We seek the biaxial strain in the (001) plane at which the mean nearest-neighbour distance of InBN2 (P-4m2) comes to 1.7837 Å, within 0.0008 Å. Each run is a calculation with PBEsol in VASP 6.6.1. Calculations can be run only at the settings -1, -0.5, 0, +0.5 and +1 %.

We begin at 0 %. The result is 1.7761 Å. At this stage the value is too low. Because stretching a crystal usually moves its atoms apart, the search moves to +1 %. The result is 1.7843 Å. This meets the target of 1.7837 Å within the tolerance. The search stops after two runs.